The task was to identify which of 9 crystals that contain zinc has a minimum direct gap of 2.424 eV within 0.100 eV. The minimum direct gap was computed successively for individual candidates with HSE06@PBE in GPAW 26.7.0. Structural relaxation had been carried out beforehand using PBE+D3(BJ). The following table gives the known mean atomic mass of each candidate.

| candidate | mean atomic mass (u) |
|---|---|
| ZnSnS3 (R3c) | 56 |
| ZnS (P6_3/mmc) | 49 |
| ZnWO4 (C2/c) | 52 |
| MgZnBr4 (C2/m) | 68 |
| ZnPb2I6 (P3m1) | 138 |
| ZnBeTeSe (Pmm2) | 70 |
| CaZnCl4 (P2/m) | 41 |
| ZnSe (wurtzite) | 72 |
| Zn3Bi2S2Cl8 (C2/m) | 64 |

The choice of candidates was guided by earlier results for crystals that contain zinc, in which a higher mean atomic mass mostly goes with a smaller minimum direct gap. The first candidate, ZnS, gives a minimum direct gap of 2.838 eV. To lower the result, we selected a crystal with a higher mean atomic mass: ZnWO4, at 52 u. Its calculation yields 5.322 eV. The result for ZnWO4 runs counter to the rule of thumb, and the mean atomic mass therefore cannot be the only consideration. With the value above the target, the search moved to ZnPb2I6, a crystal with a higher mean atomic mass (138 u), which gives 2.464 eV. This agrees with the target of 2.424 eV within the tolerance, so this crystal is the one sought, identified after three runs.